Mean nearest-neighbour distance of SrRu2PbO6 (I-42m) and the biaxial strain in the (100) plane required for a given value

At what biaxial strain in the (100) plane does the mean nearest-neighbour distance of SrRu2PbO6 (I-42m) reach 2.1387 Å, within 0.0007 Å? Calculations with MACE-MPA-0 in MACE 0.3.16 are used to answer this. The settings open to calculation are restricted to 0, +0.8, +1.6 and +2.4 %.

At 0 %, the starting point, the result is 2.1288 Å. The value so far is too low. Since stretching a crystal usually moves its atoms apart, the next setting is +0.8 %, which gives 2.1348 Å.

A linear estimate from the last two results places the target near +1.32 %. The closest setting that can be used is +1.6 %, which yields 2.1390 Å. This falls within the tolerance of the target, so the search ends.

For reference, the runs are set out below in the order in which they were made.

<table>
<tr><th>strain (%)</th><th>mean nearest-neighbour distance (Å)</th></tr>
<tr><td>0</td><td>2.1288</td></tr>
<tr><td>0.8</td><td>2.1348</td></tr>
<tr><td>1.6</td><td>2.1390</td></tr>
</table>